Here there are 8 elemental crystals, and the goal is the one whose maximum zone-centre phonon frequency without LO shift comes to 199 cm⁻¹, within 8 cm⁻¹. Each candidate is calculated separately with PBEsol, using VASP. Earlier calculations provide the volume per atom for all of the candidates, collected in this table:

<table>
<tr><th>candidate</th><th>structure</th><th>volume per atom (Å³)</th></tr>
<tr><td>Au</td><td>P6_3/mmc</td><td>17.0</td></tr>
<tr><td>Ti</td><td>P6/mmm</td><td>16.4</td></tr>
<tr><td>Pd</td><td>Fd-3m</td><td>15.4</td></tr>
<tr><td>Rh</td><td>hcp</td><td>13.5</td></tr>
<tr><td>Pt</td><td>P6_3/mmc</td><td>15.1</td></tr>
<tr><td>Nb</td><td>P6/mmm</td><td>17.8</td></tr>
<tr><td>Sm</td><td>hcp</td><td>34.4</td></tr>
<tr><td>Cu</td><td>Fd-3m</td><td>12.0</td></tr>
</table>

Among earlier results for elemental crystals, those with a larger volume per atom mostly have a lower maximum zone-centre phonon frequency without LO shift, so that is what guides the choice here.

We start with Rh, and its maximum zone-centre phonon frequency without LO shift comes out as 255 cm⁻¹.

We're above the target, so we pick Nb, whose volume per atom of 17.8 Å³ is larger. That gives 202 cm⁻¹.

So this is the crystal we were looking for.